Identification of a crystal of prescribed net spin moment per atom among films with (110) faces that contain platinum

Among 14 films with (110) faces that contain platinum, a crystal with a net spin moment per atom of 1.825 μB (tolerance 0.070 μB) is sought. Candidates are calculated one after the other with PBE using Quantum ESPRESSO 7.5.

In the following table, the density of states near the Fermi level known from earlier calculations is shown for each candidate.

| candidate | crystal structure | film | DOS within 0.2 eV of the Fermi level (states/eV per atom) |
|---|---|---|---|
| FeNiPt2(110) | P4/mmm | 7.7 Å | 1.33 |
| NiPt(110) | – | 12 Å, Pt at the surface | 1.50 |
| MnPtSb(110) | half-Heusler | 8.8 Å | 0.39 |
| Ni2AuPt(110) | – | 8 Å, Au at the surface | 1.43 |
| Ni3Pt2Si(110) | – | 12 Å, Si at the surface | 1.14 |
| MnFeCoPt(110) | P4mm | 6.1 Å | 0.64 |
| Fe3Co2Pt(110) | P4/mmm | 5.9 Å | 0.87 |
| Al3Co5Pt2(110) | – | 10 Å, Pt at the surface | 1.02 |
| Fe2NiPt(110) | Pmmm | 4.3 Å | 1.11 |
| Fe2Co2NiPt(110) | P4/mmm | 6.1 Å | 0.92 |
| NiPdPt2(110) | Pmmm | 4.5 Å | 1.81 |
| CoNiPt2(110) | Pmmm | 6.5 Å | 1.34 |
| Ni3CuPt2(110) | – | 12 Å, Cu at the surface | 1.47 |
| FeNi3Pt2(110) | – | 12 Å, Fe at the surface | 1.27 |

For films with (110) faces that contain platinum, a smaller net spin moment per atom has mostly been found together with a higher density of states near the Fermi level in earlier results, and candidates are chosen on this basis. For Ni3CuPt2(110), the first candidate, a net spin moment per atom of 0.481 μB is calculated. As the value lies below the target, MnFeCoPt(110) is selected, having a lower density of states near the Fermi level of 0.64 states/eV per atom. It gives 2.247 μB. A straight line through the last two results puts the target at a density of states near the Fermi level of about 0.84 states/eV per atom. Of the candidates left, Fe3Co2Pt(110) comes nearest, at 0.87 states/eV per atom. It gives 2.131 μB. As the value lies above the target, Al3Co5Pt2(110) is selected, having a higher density of states near the Fermi level of 1.02 states/eV per atom. It gives 0.498 μB. A straight line through the last two results puts the target at a density of states near the Fermi level of about 0.90 states/eV per atom. Of the remaining candidates, Fe2Co2NiPt(110) comes nearest (0.92 states/eV per atom) and gives 1.801 μB. The target, 1.825 μB, is met by this crystal, which is therefore the one sought.